# Which of the crystals of two elements has the wanted Fermi velocity?

The task is to find which of 10 crystals of two elements has a Fermi velocity of 4.23 ×10⁵ m/s, within 0.30 ×10⁵ m/s. For this, the Fermi velocity of one candidate after another is calculated with SCAN, using GPAW. Before these calculations, the crystal structures had been relaxed with r2SCAN+D3(BJ).

For all candidates, the mean atomic mass is known in advance. It is given in the table below.

| candidate | structure | mean atomic mass (u) |
|---|---|---|
| TiSe2 | CdI2 type | 69 |
| GaTe | zinc blende | 99 |
| TaS2 | CdI2 type | 82 |
| BiI | CsCl type | 168 |
| BiI | rock salt | 168 |
| BiI | P6_3/mmc | 168 |
| ZrTe2 | CdI2 type | 115 |
| ZrSe2 | fluorite | 83 |
| GaTe | NiAs type | 99 |
| TaO2 | CdI2 type | 71 |

Earlier results for crystals of two elements show that those with a higher mean atomic mass mostly have a higher Fermi velocity. This is used to guide the choice of the next candidate.

1. The first candidate is ZrSe2, for which a Fermi velocity of 3.34 ×10⁵ m/s is obtained.
2. A higher mean atomic mass should bring the value up, so GaTe (zinc blende) is chosen, with 99 u. Its result is 4.33 ×10⁵ m/s.

With this crystal the target is reached, so no further candidates need to be calculated.